This search goes through 13 films with (11-20) faces to find one with an ionisation energy of 5.86 eV, within 0.06 eV. The ionisation energy is calculated for one candidate at a time, using LDA in VASP.

For each candidate, the band gap is already known from earlier calculations:

| candidate | crystal structure | film | band gap (eV) |
|---|---|---|---|
| MgZn3O4(11-20) | P3m1 | 8.0 Å | 1.7 |
| GaP(11-20) | wurtzite | 7.6 Å | 1.6 |
| YScAlN3(11-20) | P3m1 | 9.5 Å | 0.8 |
| ScAlO3(11-20) | R-3 | 10.0 Å | 3.6 |
| GaBP2(11-20) | R3m | 3.5 Å | 1.5 |
| ZnCdTeSe(11-20) | R3m | 6.3 Å | 1.5 |
| Ga2AsP(11-20) | R3m | 9.7 Å | 0.7 |
| Cd2TeSe(11-20) | P3m1 | 11.0 Å | 1.2 |
| Mg3ZnO4(11-20) | P3m1 | 6.4 Å | 2.4 |
| CdPbTe2(11-20) | R-3m | 8.7 Å | 0.4 |
| MgGaInO4(11-20) | R3m | 8.3 Å | 1.9 |
| ZnCdPF(11-20) | P-6m2 | 4.0 Å | 1.6 |
| GaAl3As4(11-20) | R3m | 10.0 Å | 0.7 |

Among films with (11-20) faces, a larger band gap has mostly gone together with a higher ionisation energy in earlier results, which helps guide the choice here.

The first candidate is Ga2AsP(11-20), and its ionisation energy comes out as 5.26 eV. That is too low. The next candidate, Cd2TeSe(11-20), has a larger band gap (1.2 eV) and gives 5.60 eV. The result is below the target, so we move to a larger band gap and try GaBP2(11-20), at 1.5 eV. It gives 5.84 eV. The result falls inside the tolerance, so this crystal is the one we were after.